We search 11 crystals that contain oxygen for a band gap of 6.0 eV, allowing 0.2 eV. The candidates are calculated one after another with revTPSS, using VASP 6.6.1. These calculations use structures that had already been relaxed with HSE06.

The following table gives the known mean atomic mass for each candidate.

| candidate | mean atomic mass (u) |
|---|---|
| Ba2ScAl3O8 (P3) | 37.8 |
| Ca3SnO (Pm-3m) | 51.0 |
| Ba2GaIn3O8 (P3) | 58.3 |
| LaAlCu2O4 (C2/m) | 44.6 |
| ZrO2 (Pca2_1) | 41.1 |
| ZrHfTi2O8 (Cmmm) | 41.1 |
| ZrTi2GeO8 (Cmmm) | 32.3 |
| SiO2 (P6_222) | 20.0 |
| Ca6SiSnO2 (Fm-3m) | 41.9 |
| Ba2Al3GaO8 (P3) | 39.5 |
| CaTiO3 (cubic perovskite) | 27.2 |

For crystals that contain oxygen, earlier results show that mean atomic mass and band gap mostly move in opposite directions: a higher mean atomic mass usually means a smaller band gap. The choice follows from this. For the first candidate, Ba2Al3GaO8, the calculation gives 4.0 eV. The value falls short of the target, which points to a crystal with a lower mean atomic mass. CaTiO3 has 27.2 u, and its calculation gives 2.0 eV. This runs against the rule of thumb: CaTiO3 takes us further from the target. Other factors besides the mean atomic mass play a part, so the search goes on. To bring the value up, we pick a crystal whose mean atomic mass is lower: SiO2, at 20.0 u. The result is 6.0 eV. Since this result lies within the tolerance, this crystal is the one sought.